**Tuning of the Debye temperature of HfZn3Ga3 (R-3m) by share of Ga replaced by Al**

At which share of Ga replaced by Al does the Debye temperature of HfZn3Ga3 (R-3m) come to 334.1 K, within 4.0 K? This is answered by r2SCAN calculations carried out in the unnamed code. Runs are restricted to 0, 33.3, 66.7 and 100 %, and no other settings can be used.

A first run is made at 100 %, giving 382.4 K. The opening run at the outermost setting gave too high a value. The search was accordingly continued on the only side left, with 66.7 %, for which 361.3 K was obtained. A straight line through the last two runs reaches the target at about 24 %. The nearest available setting is 33.3 %, which gives 344.4 K. The linear estimate based on the last two runs is 13 %. Taking the nearest available setting, 0 %, yields 326.3 K. No setting meets the target. The target of 334.1 K lies between the results for the neighbouring settings 0 % and 33.3 %, but neither result is within the tolerance. The closest is 0 %, with 326.3 K. A straight-line interpolation between the two reaches the target at about 14 %.